Searching crystals of four elements for a target effective electron mass

We screen 13 crystals of four elements for an effective electron mass of 0.52 mₑ, with a tolerance of 0.09 mₑ. Each calculation uses PBE in CP2K and treats a single candidate. The geometries come from an earlier relaxation with PBEsol. Previous calculations provide the minimum direct gap for all candidates. The table below collects them.

```
candidate           minimum direct gap (eV)
Y3AlCdS7 (P6_3)                       2.268
TaAlGe2O6 (Fm-3m)                     2.085
La2ZnSiO6 (P4/mmm)                    2.524
ZrTiGe2O6 (Fm-3m)                     1.721
Mg2CrMoO8 (Amm2)                      2.635
Sr2NbSbO6 (Amm2)                      2.709
ScZnInO4 (R3m)                        1.846
Mg4SiPbO8 (F-43m)                     2.154
Y2ScInN4 (Cm)                         1.351
Li2WSnS6 (R3)                         0.638
YScAl2O6 (I-42m)                      3.036
GePb4Te4Se (R3m)                      0.387
KScHf2O6 (Pmm2)                       3.393
```

In earlier results for crystals of four elements, a larger minimum direct gap usually accompanies a larger effective electron mass. Candidates are chosen with this in mind.

We start with TaAlGe2O6, which gives 0.28 mₑ.

The result undershoots. A larger minimum direct gap should help, so we take Y3AlCdS7 (2.268 eV). It returns 0.56 mₑ.

This crystal is therefore the one sought, and the search ends.